Calculations with GFN1-xTB in tblite are used to determine the pressure at which B2PN (Cmm2) has a lattice parameter c of 5.009 Å, to within 0.001 Å. No settings other than 0, 1, 2, 3 and 4 GPa were considered in the runs.

At 0 GPa, the initial run returns 5.028 Å. The current value is too high, and the physics offers a clear guide here: pressure usually shortens the lattice parameters. Following this, the search turns to 1 GPa, where the value is 5.021 Å. A linear estimate from the last two results places the target near 2.7 GPa. We therefore run at 3 GPa, the closest available setting, and obtain 5.009 Å. With the result now inside the tolerance, the search ends. It required three runs in all.